**Matching a required minimum direct gap within a set of crystals of space group I-4m2**

Using r2SCAN in GPAW, calculate the minimum direct gap of 12 crystals of space group I-4m2 one by one until one comes to 1.12 eV within 0.08 eV. The candidates and their mean nearest-neighbour distances, known from earlier runs:

```
candidate   mean nearest-neighbour distance (Å)
Y2H2C                                     2.206
Al2InSbAs2                                2.547
ZrBN2Cl                                   1.793
Al3As2P                                   2.422
AlGa2N3                                   1.929
CaZn2O3                                   2.027
Cd3Se2S                                   2.602
AlGa2SbP2                                 2.436
Lu2H2C                                    2.122
AlGa2P3                                   2.371
TiBN2Cl                                   1.748
HfBN2Cl                                   1.787
```

For crystals of space group I-4m2, a larger mean nearest-neighbour distance has mostly gone with a smaller minimum direct gap in earlier results. This guides the choice here. Started with CaZn2O3. Its minimum direct gap comes out at 1.96 eV. Result above target. Next candidate Al3As2P, whose mean nearest-neighbour distance of 2.422 Å is larger. It gives 2.20 eV. The result for Al3As2P moved away from the target, against the rule of thumb, so mean nearest-neighbour distance is not all that counts. Carrying on. Since the last result is too high, tried Cd3Se2S (a larger mean nearest-neighbour distance, 2.602 Å) and got 1.14 eV. Match found: this is the crystal that was looked for. Search closed.